# Looking through crystals of four elements for a set value of minimum direct gap

Our target is a minimum direct gap of 3.66 eV, within 0.10 eV, among 14 crystals of four elements. The minimum direct gap is calculated one crystal at a time with HSE03 in VASP. Before these calculations, the crystal structures were relaxed with a different method, PBEsol. The mean atomic mass is already known for every candidate, as listed below.

| candidate | structure | mean atomic mass (u) |
|---|---|---|
| Mg2Zn2SeS3 | P3m1 | 44.32 |
| Na2Sr2CS | P-6 | 44.22 |
| VCd2BO6 | R3 | 38.26 |
| LaCuSeO | P4/nmm | 74.36 |
| YSc2InN4 | I4/mmm | 43.71 |
| Cs4NbGaCl12 | R-3m | 62.20 |
| YScInN3 | Imm2 | 48.45 |
| K2CuAsCl6 | Fm-3m | 42.94 |
| Sr2ZrTiO6 | I4/m | 41.03 |
| CdPbSeS | R3m | 107.66 |
| Zn2HgTe2Se | I-4m2 | 110.92 |
| AlGaBAs3 | P3m1 | 55.38 |
| SrCaTi2O6 | P4mm | 31.94 |
| AlGaIn2O6 | R3 | 42.23 |

Earlier results give a guide for crystals of four elements: when the mean atomic mass is higher, the minimum direct gap is mostly smaller.

The first candidate is K2CuAsCl6, and its minimum direct gap comes out as 2.59 eV. That is too low, so next we take a crystal with a lower mean atomic mass: SrCaTi2O6, whose mean atomic mass is 31.94 u. It gives 3.73 eV. This crystal meets the target, and we stop after two runs.